**Finding a crystal with a target density among crystals that contain hafnium**

Among 9 crystals that contain hafnium, we search for one with a density of 11.97 g/cm³, within 0.30 g/cm³, calculating each candidate in turn with MACE-MPA-0 in MACE 0.3.16. The following table gives the known mean atomic mass of each candidate.

\begin{tabular}{lrr}
\hline
candidate & structure & mean atomic mass (u) \\
\hline
CaHfTiSnO6 & F-43m & 48.11 \\
ZrHfTi2O8 & P2/m & 41.12 \\
ZrHf4PC4 & R3m & 88.42 \\
HfTaWC & P-6m2 & 138.82 \\
HfTa3C2O2 & P3m1 & 97.17 \\
HfTi3O8 & P2/m & 37.51 \\
Hf2TiC2N & I4mm & 73.81 \\
ZrHf3Si2C2 & Pm & 88.36 \\
ZrHf2Ge3N8 & P1 & 55.58 \\
\hline
\end{tabular}

Among crystals that contain hafnium, a higher mean atomic mass mostly goes with a higher density, according to earlier results. The search uses this to pick its next candidate.

1. The search starts with ZrHf2Ge3N8. Its density is 7.25 g/cm³.
2. Since the value lies below the target, we choose HfTa3C2O2 for its higher mean atomic mass, 97.17 u. Its result is 13.95 g/cm³.
3. A linear estimate from the last two results points to a mean atomic mass near 84.88 u. The closest candidate left is ZrHf3Si2C2, at 88.36 u, which yields 10.24 g/cm³.
4. A linear estimate places the target at a mean atomic mass of about 92.47 u. The candidate nearest to that is ZrHf4PC4, at 88.42 u, and it gives 10.81 g/cm³.

Here the trail runs out. To reach 11.97 g/cm³, the crystal should have a mean atomic mass between 88.42 u and 97.17 u, judging by the results so far and the rule that steers the search. None of the remaining candidates lies in that range. The nearest result comes from ZrHf4PC4, which reaches 10.81 g/cm³.